## Finding a chosen transverse speed of sound among crystals of space group P1

Target: a transverse speed of sound of 2.444 km/s, within 0.040 km/s, for one of 12 crystals of space group P1. Calculations are done one at a time with Stillinger-Weber in LAMMPS 22 Jul 2025.

The table below gives the mean nearest-neighbour distance of the candidates as found in earlier calculations.

\begin{tabular}{lr}
\hline
candidate & mean nearest-neighbour distance (Å) \\
\hline
ZnCd2Hg3Te6 & 2.736 \\
Zn3Cd8HgSe10S2 & 2.516 \\
Zn4Cd6Te3SeS6 & 2.478 \\
ZnCdHgTe3 & 2.700 \\
Cd4TeSeS2 & 2.572 \\
Cd5Hg3Te6SeS & 2.687 \\
Zn2CdHgS4 & 2.391 \\
Cd4TeSe2S & 2.597 \\
Zn2CdSe2S & 2.430 \\
Cd12TeSeS10 & 2.537 \\
Zn4Hg5Te6S3 & 2.558 \\
Hg4TeSeS2 & 2.584 \\
\hline
\end{tabular}

Earlier results for crystals of space group P1 show that those with a larger mean nearest-neighbour distance mostly have a lower transverse speed of sound. This guides the choice.

1. Starting with ZnCdHgTe3, the transverse speed of sound comes out at 1.654 km/s.
2. To bring the value up, Zn3Cd8HgSe10S2 is chosen (mean nearest-neighbour distance 2.516 Å, smaller). Result: 2.340 km/s.
3. On a linear estimate, the required mean nearest-neighbour distance is about 2.488 Å. The nearest remaining crystal, Zn4Cd6Te3SeS6 with 2.478 Å, gives 2.465 km/s.

Match found. The search ends with this crystal.